**Searching crystals of space group Cmcm for a target volume per atom**

Which of 15 crystals of space group Cmcm has a volume per atom of 25.581 Å³, within 0.600 Å³? We calculate the volume per atom for one candidate at a time, using r2SCAN+rVV10 in the unnamed code. We already know the mean atomic mass for all candidates. The table shows these values.

| candidate | mean atomic mass (u) |
|---|---|
| PbS | 119.63 |
| Al3NiCuIr | 65.90 |
| NbSi2 | 49.69 |
| SnSe | 98.84 |
| CuO2 | 31.85 |
| YBiSeO2 | 81.77 |
| Pb3TeO6 | 84.52 |
| CsY2CuS4 | 62.81 |
| Pb3SO6 | 74.97 |
| CaNiO2 | 32.69 |
| KY2CuS4 | 51.09 |
| SrCuSeO | 61.53 |
| ScZnCu | 57.96 |
| FeCo3Ge | 61.05 |
| HfTe5 | 136.08 |

Earlier results for crystals of space group Cmcm show a trend. Those with a higher mean atomic mass mostly have a larger volume per atom. I used this to choose the next candidate.

For Pb3SO6, the first candidate, we get 17.502 Å³.

The value is too low, so the next crystal needs a higher mean atomic mass. We try PbS (119.63 u) and get 25.797 Å³.

PbS gives 25.797 Å³, which is close enough to 25.581 Å³. The search is finished after two runs.